Which of 11 crystals of two elements has a maximum zone-centre phonon frequency without LO shift of 394 cm⁻¹, within 10 cm⁻¹? We calculate the maximum zone-centre phonon frequency without LO shift with MACE-MPA-0 in MACE, one candidate at a time.

The table below lists the mean nearest-neighbour distance of every candidate, taken from earlier calculations.

```
candidate        mean nearest-neighbour distance (Å)
PtGe4 (P4/nbm)                                2.6390
Ba3Ni (Cmmm)                                  3.1055
In4C3 (R-3m)                                  2.2428
GeO2 (rutile)                                 1.8992
Li7Mg (P-6m2)                                 3.0401
Na2Ga (I4/mcm)                                3.0302
Fe7Pt (Cmmm)                                  2.5070
PtMo2 (R32)                                   2.7591
TiGe (P6_3/mmc)                               2.5282
Mg2Co (P6_222)                                2.6397
K3Sb (Fm-3m)                                  3.6510
```

To choose among the candidates, the search uses what earlier results show for crystals of two elements, namely that a larger mean nearest-neighbour distance mostly comes with a lower maximum zone-centre phonon frequency without LO shift. For PtMo2, the first candidate, the calculated maximum zone-centre phonon frequency without LO shift is 132 cm⁻¹. A smaller mean nearest-neighbour distance should raise the value, so we try In4C3 (2.2428 Å) and find 350 cm⁻¹. The value falls short, so the search moves to a smaller mean nearest-neighbour distance. GeO2, at 1.8992 Å, returns 775 cm⁻¹. The results collected so far and the rule behind the search point to a mean nearest-neighbour distance between 1.8992 Å and 2.2428 Å. The untried candidates do not reach into this window, so the search closes without a find. Of the crystals computed, In4C3 comes closest, with 350 cm⁻¹.